The aim was to find which of 11 films with (100) faces that contain platinum had a surface energy of 1.342 J/m², within 0.030 J/m². The surface energy was calculated for one candidate at a time with SevenNet-0 in SevenNet.

Earlier calculations had already given the mean nearest-neighbour distance for every candidate, as shown in the following table.

| candidate | crystal structure | film | mean nearest-neighbour distance (Å) |
|---|---|---|---|
| CoNi2PtSi4(100) | P2_1/m | 7.7 Å | 2.307 |
| Co2NiPt3(100) | C2/m | 19.6 Å | 2.592 |
| MgPd2Pt5(100) | I4/mmm | 3.9 Å | 2.688 |
| NiPtSi2(100) | Pmn2_1 | 7.0 Å | 2.316 |
| NiPtGe2(100) | Pmn2_1 | 5.5 Å | 2.407 |
| PdPtSi2(100) | Pmn2_1 | 5.3 Å | 2.394 |
| Pt2SiGe(100) | Pmn2_1 | 7.3 Å | 2.392 |
| NiPtSiGe(100) | Pmn2_1 | 5.4 Å | 2.346 |
| K3PtO2(100) | P4_2/mnm | 9.4 Å | 2.246 |
| Al3Ni2Pt(100) | Cmmm | 4.1 Å | 2.492 |
| PtRuRe2Si2(100) | Pmn2_1 | 7.9 Å | 2.432 |

In earlier results for films with (100) faces that contain platinum, those with a larger mean nearest-neighbour distance mostly also had a higher surface energy, and this trend guided the search. NiPtGe2(100) was taken as the first candidate. Its surface energy was 0.955 J/m². To raise the value, a larger mean nearest-neighbour distance was needed. Al3Ni2Pt(100), with a mean nearest-neighbour distance of 2.492 Å, came next and gave 1.338 J/m². The search ended here, since this crystal was the one being looked for.